For GaIn3P4 (P-43m), which strain along [111] under uniaxial stress gives a mean nearest-neighbour distance of 2.4284 Å, to within 0.0010 Å? Calculations with PET-MAD-S 1.6, run in UPET 0.3.1, will tell us. The runs are restricted to -3, -2, -1 and 0 %, and no other settings can be used.

At 0 %, the first calculation gives 2.4516 Å. Our value is too high. It is known that stretching a crystal usually moves its atoms apart, so the search continues with −1 %. This gives 2.4435 Å. From a straight line through the two most recent points, the target lies near −2.9 %. At −3 %, the nearest available setting, the result is 2.4285 Å. The target of 2.4284 Å is met within the tolerance, and the search ends here.